Among 9 films that contain gallium, we look for one whose ionisation energy equals 5.07 eV within 0.02 eV. VASP 6.6.1 calculates the ionisation energy at the PBEsol level for one candidate at a time.

The following table gives the mean nearest-neighbour distance of the candidates, taken from earlier calculations.

```
candidate,crystal structure,film,mean nearest-neighbour distance (Å)
AlGa4As3P2(11-20),R3m,5.9 Å,2.383
AlGa4AsP4(100),Imm2,7.8 Å,2.343
Al4GaSb3P2(11-20),R3m,4.2 Å,2.459
Ga4InP5(010),Cm,5.8 Å,2.353
Ga3AsPN(010),Cm,3.7 Å,2.021
GaAgO2(11-20),P3m1,7.8 Å,1.925
GaInSbP(11-20),R3m,6.4 Å,2.463
Ga5As4P(11-20),R3m,6.0 Å,2.413
Ga2AsP(110),–,"8 Å, P at the surface",2.378
```

Among films that contain gallium, those with a larger mean nearest-neighbour distance mostly have a lower ionisation energy, according to earlier results. We use this to choose the next candidate.

The first calculation, for Ga2AsP(110), returns an ionisation energy of 5.23 eV. The result exceeds the target. We move to a larger mean nearest-neighbour distance and take GaInSbP(11-20) (2.463 Å), which yields 4.90 eV. The straight line through the two latest results hits the target near a mean nearest-neighbour distance of 2.419 Å. Ga5As4P(11-20), at 2.413 Å, is the nearest remaining choice and returns 5.08 eV. This crystal satisfies the target of 5.07 eV within the tolerance, and the search closes after three runs.